A density of 7.526 g/cm³, within 0.020 g/cm³, is targeted for SrHfO3 (cubic perovskite) by varying the pressure. All runs were made in VASP 6.6.1 with PBE. Runs can only be performed at the following settings: 0, 2, 4 and 8 GPa.

The first run, at 2 GPa, gives 7.447 g/cm³.

The value so far is too low. Since pressure raises the density, the next run uses 8 GPa, which gives 7.693 g/cm³.

The linear estimate based on the last two points is about 3.9 GPa. Since 4 GPa is the nearest setting that can be used, it was run next and yields 7.532 g/cm³.

The target of 7.526 g/cm³ is thus met within tolerance, and the search stops here.